**In-plane stress of Na2CoGeO4 (Pmn2_1) as a function of biaxial strain in the (100) plane**

The question is what biaxial strain in the (100) plane brings the in-plane stress of Na2CoGeO4 (Pmn2_1) to -2.4 GPa, give or take 0.3 GPa. It is settled by SevenNet-l3i5 calculations in SevenNet. Calculations are limited to -2, -1, +1 and +2 %.

The search begins at +1 %, which gives 1.3 GPa. The value so far is too high. Since more stretching needs more tensile stress, the next setting is -1 %, on the side this points to. It gives -1.3 GPa. A straight line through the two latest points meets the target at roughly -1.8 %. Next is -2 %, the nearest available, giving -2.6 GPa. That is within the tolerance, so the search ends here.